Matching a required mean nearest-neighbour distance within crystals of space group C2/m

Which of 11 crystals of space group C2/m has a mean nearest-neighbour distance of 2.777 Å, within 0.020 Å? The mean nearest-neighbour distance is calculated with PBE in VASP 6.6.1, one candidate at a time. For each candidate, the mean atomic mass is available in advance, as shown below.

```
candidate	mean atomic mass (u)
Sn4SeS3	81
GeSn	96
Al5Cu3Au2	72
Y6AlGaN8	46
TaMoC2	75
Co2Pd	75
MgAu2SnSe4	107
KAg3Se2	87
BaSrCuO3	56
MnFe2CoNi2Pt2	92
CoPd	83
```

Earlier results for crystals of space group C2/m show that a higher mean atomic mass mostly goes with a larger mean nearest-neighbour distance. This is used to guide the choice of candidates.

The search is begun with BaSrCuO3, for which 2.199 Å is obtained.

Too low a value calls for a higher mean atomic mass, and GeSn, with 96 u, is calculated next, yielding 2.781 Å.

The target is reached with GeSn, for which 2.781 Å is obtained, after two runs in total.